The question for Mg2GeSnO6 (R3) is at which biaxial strain in the (11-20) plane its band gap reaches 2.45 eV, within 0.02 eV. We answer it with PBE calculations in GPAW 26.7.0. The calculations can be done at -2, -1, 0, +1 and +2 % and at no other settings.

At 0 %, the starting point, the result is 2.35 eV. The value is below the target. With only one point we cannot yet see the direction, so the next run was at +1 %, giving 2.22 eV. A linear estimate from the two most recent runs gives about −0.8 %. The nearest available setting is −1 %, which yields 2.46 eV. This result is inside the tolerance, so the search is complete.

The runs described so far are summarised below, in the order in which we made them.

```
strain (%)  band gap (eV)
0                    2.35
1                    2.22
−1                   2.46
```